Goal: a formation energy of -0.92 eV/atom, within 0.10 eV/atom, among 12 crystals of three elements. One candidate per run, calculated with LDA in SIESTA 5.4.2. From earlier calculations, the candidates have the following values of mean nearest-neighbour distance:

| candidate | structure | mean nearest-neighbour distance (Å) |
|---|---|---|
| HfVW | Imma | 2.730 |
| WMoN2 | Pmm2 | 2.152 |
| HfIn3N4 | Pm-3m | 2.318 |
| NiRuSi4 | C2/m | 2.311 |
| ScTaO4 | P2/c | 1.938 |
| Ti3TaSi4 | Pm | 2.456 |
| Ru3WO8 | Pmmm | 1.936 |
| Nb4C3N | Pm-3m | 2.208 |
| HfSiO4 | Ima2 | 1.711 |
| Sn3SeS2 | P-3m1 | 2.890 |
| Al5Cu2Ag5 | P3m1 | 2.688 |
| Ti4C3N | Pm-3m | 2.123 |

For crystals of three elements, the formation energy is mostly higher where the mean nearest-neighbour distance is larger, according to earlier results. The next candidate is chosen on this basis.

The first candidate is HfSiO4, with a formation energy of -3.27 eV/atom. Next, with a larger mean nearest-neighbour distance: Ti3TaSi4 (2.456 Å), giving -0.80 eV/atom. The linear estimate from the last two results is a mean nearest-neighbour distance of about 2.420 Å. The closest candidate left is HfIn3N4, at 2.318 Å, which gives -0.59 eV/atom. The result for HfIn3N4 moved away from the target, against the rule of thumb, so mean nearest-neighbour distance is not all that counts. The search continues. Next, with a smaller mean nearest-neighbour distance: Nb4C3N (2.208 Å), giving -0.90 eV/atom. This crystal is the match, found after four runs.